Among 9 phosphorus-doped crystals that contain sulfur, one was sought whose substitution energy came to 1.265 eV, to within 0.040 eV. The candidates were calculated one by one with MACE-MPA-0, using MACE. Earlier calculations had already given the change in volume per atom for every candidate. These values are collected below.

```
candidate,crystal structure,defect,change in volume (%)
NaS,P6_3/mmc,"P-doped, cell of 32 atoms",1.28
Pb4SeS3,R-3m,"P-doped, cell of 32 atoms",-0.12
HfTiS4,Pc,"P-doped, cell of 24 atoms",0.31
Ca2ZrHfS6,R3,"P-doped, cell of 30 atoms",0.26
Ga2Ag2Te3S,C2,"P-doped, cell of 32 atoms",-2.21
Zn2SeS,P-4m2,"P-doped, cell of 32 atoms",0.35
CdHgS2,Pna2_1,"P-doped, cell of 32 atoms",0.11
Cu2GeS3,Imm2,"P-doped, cell of 30 atoms",-0.43
Cd2HgTeS2,P3m1,"P-doped, cell of 24 atoms",-0.26
```

The selection was guided by earlier results for phosphorus-doped crystals that contain sulfur, in which the substitution energy was mostly higher where the change in volume per atom was larger.

1. Starting with P-doped Cu2GeS3, the calculation gave 0.661 eV.
2. Too low a value led to P-doped NaS, whose change in volume per atom of 1.28 % was larger. The calculation gave 1.291 eV.

This crystal matched the target, and the search was complete after two runs.